This entry follows a search through 9 crystals of space group Fmm2 that contain boron for a formation energy of -0.31 eV/atom, within 0.01 eV/atom. Each candidate is calculated in turn with MACE-MPA-0, using MACE. The volume per atom of every candidate is already known from earlier calculations:

| candidate | volume per atom (Å³) |
|---|---|
| Fe3NiB2 | 8.97 |
| Fe3CoB2 | 8.91 |
| Al2B2SbP3 | 17.50 |
| CoNi2PtB2 | 9.73 |
| CoPd3B2 | 11.25 |
| Al2B2Sb3P | 21.24 |
| Mn3CoB2 | 8.65 |
| MnFe2CoB2 | 8.79 |
| FeCoNi2B2 | 8.79 |

The choice is guided by earlier results for crystals of space group Fmm2 that contain boron, where the formation energy is mostly higher when the volume per atom is larger.

We start with Al2B2Sb3P, which gives 0.11 eV/atom. Since that is too high, we pick Fe3NiB2, whose volume per atom is smaller at 8.97 Å³. Its result is -0.26 eV/atom. The result is above the target, so the next candidate should have a smaller volume per atom. Mn3CoB2, with 8.65 Å³, comes out at -0.40 eV/atom. Since that is too low, we pick MnFe2CoB2, whose volume per atom is larger at 8.79 Å³. Its result is -0.31 eV/atom. That fits, so the search stops with this crystal.